### What strain along [1-100] under uniaxial stress gives MoS2 (R3m) the uniaxial stress we are after

Our target is a uniaxial stress of −4.8 GPa for MoS2 (R3m), within 0.4 GPa, and the setting to vary is the strain along [1-100] under uniaxial stress. Each run is a PET-MAD-S 1.6+D3(BJ) calculation in UPET. The choice is limited, as the calculations can be carried out only at -2, -1, +1 and +2 %.

We begin at +2 %, which yields 4.1 GPa. At this point the value is too high. It is well established that more stretching needs more tensile stress, so +1 % is the sensible next step. It gives 2.0 GPa. The linear estimate from the two latest runs is about −2.2 %. Running at −2 %, the nearest possible setting, gives −4.6 GPa. The result is within the tolerance, so the search finishes after three runs.

Here, for completeness, are all the calculations in the order they were done.

| strain (%) | uniaxial stress (GPa) |
|---|---|
| 2 | 4.1 |
| 1 | 2.0 |
| −2 | −4.6 |